We look for the biaxial strain in the (0001) plane that gives GaAlN2 (R3m) a phonon-limited hole mobility at 300 K normal to the strained plane of 19.32 cm²/(V s), to within 1.00 cm²/(V s), using PBEsol in Quantum ESPRESSO 7.5. For the mobility, the bands were fitted to HSE06 in VASP, and the electron–phonon couplings come from a GGA in Quantum ESPRESSO. We can run the calculations only at -1.6, -0.8, 0, +0.8 and +1.6 %.

We begin with 0 %, which yields 16.04 cm²/(V s).

The result lies below the target. To find out which way to go, we run at -0.8 % and get 15.27 cm²/(V s).

Wrong direction. The next run at +1.6 %, on the opposite side, gives 63.55 cm²/(V s).

The runs at 0 % and +1.6 % enclose the target. At +0.8 %, between the two, we obtain 18.90 cm²/(V s).

That is within the tolerance. The search takes four runs in total.

Between the runs, interpolation places exactly 19.32 cm²/(V s) at roughly +0.808 %.